At what pressure does the maximum zone-centre phonon frequency without LO shift of MgO (P6_3/mmc) reach 572.0 cm⁻¹, to within 4.0 cm⁻¹? This question is addressed here by calculations with LDA in SIESTA. The set of settings at which calculations were possible is limited to 0, 4, 8, 12 and 16 GPa.

The first calculation, at 0 GPa, gives 550.7 cm⁻¹. A value that is too low at an extreme setting leaves only one direction open. Accordingly, 4 GPa was examined next, and it gave 573.5 cm⁻¹. The target is thus reached within the tolerance, and the search ends here.